**Screening films that contain arsenic for work function**

Among 12 films that contain arsenic, one with a work function of 4.801 eV, to within 0.050 eV, is sought. Each candidate is calculated in turn with r2SCAN in the unnamed code.

Below is the mean nearest-neighbour distance of each candidate, taken from earlier calculations.

```
candidate           crystal structure                     film  mean nearest-neighbour distance (Å)
CdGeAsP(11-20)                    R3m                    6.1 Å                                 2.41
Ti3Mo3As2N4(10-10)                  –   7 Å, As at the surface                                 2.17
FeAs2(100)                       Pnnm                   13.1 Å                                 2.32
Sc2Ta2GaAs(110)                  F222                    9.1 Å                                 2.73
GaCoCuAs(010)                  Pmn2_1                   11.5 Å                                 2.36
Ni2SbAs(11-20)                  P-6m2                    9.4 Å                                 2.40
PtAs2(10-11)                    P-3m1                   15.7 Å                                 2.48
LaAs(110)                   rock salt                   11.0 Å                                 3.01
Ga5Bi3As2(110)                      –  11 Å, As at the surface                                 2.60
Y4ScAs5(001)                     I4/m                    8.5 Å                                 2.81
ScPd7As2(100)                  I4/mmm                    8.0 Å                                 2.53
Ti10Ta5Bi3As2(110)                  –  12 Å, As at the surface                                 2.79
```

Earlier data on films that contain arsenic show that the work function is mostly smaller where the mean nearest-neighbour distance is larger. This holds for films that contain arsenic and directs the search. For Y4ScAs5(001), the first candidate, the work function comes out as 3.827 eV. The target lies above this value, so Ni2SbAs(11-20), at a smaller mean nearest-neighbour distance of 2.40 Å, is calculated next: 4.809 eV. This crystal meets the target of 4.801 eV, so the search stops here.